We sought the pressure at which the volume per atom of SnGeSiC (Cm) reaches 16.72 Å³, within 0.20 Å³, using PET-MAD-S 1.6 calculations in UPET. No setting other than 0, 5, 10 and 20 GPa is accessible to the calculations.

A first calculation at 0 GPa yielded 18.26 Å³. So far the result is too high. It is known that pressure lowers the volume per atom. The search therefore moves to 10 GPa. There the value is 16.20 Å³. The runs at 0 GPa and 10 GPa enclose the target. The next run, at 5 GPa, gave 17.12 Å³. The search ends without a suitable setting. The neighbouring settings 5 GPa and 10 GPa bracket the target of 16.72 Å³. Both results lie outside the tolerance. The nearer result is 17.12 Å³, obtained at 5 GPa. Linear interpolation places the target at about 7.2 GPa.